**Adjusting biaxial strain in the (11-20) plane in LaCrGe3 (P6_3/mmc) until the net spin moment per atom matches the target**

Question for this entry: at which biaxial strain in the (11-20) plane does the net spin moment per atom of LaCrGe3 (P6_3/mmc) come to 0.362 μB (within 0.005 μB)? I answer it with r2SCAN runs in VASP. The structures are not relaxed at this level. I took them from a PBE relaxation done beforehand. My runs have to be done at one of -1.5, 0, +1.5 and +3 %.

Starting at −1.5 %, I get 0.332 μB.
My starting point was already at the end of the range, and the result there was too low. That leaves only one direction to go, so the next run was +1.5 %, which gave 0.396 μB.
By a straight line through the last two results, the target lies at about −0.1 %. I ran the nearest setting, 0 %, and got 0.359 μB.
That matches 0.362 μB within tolerance. Done.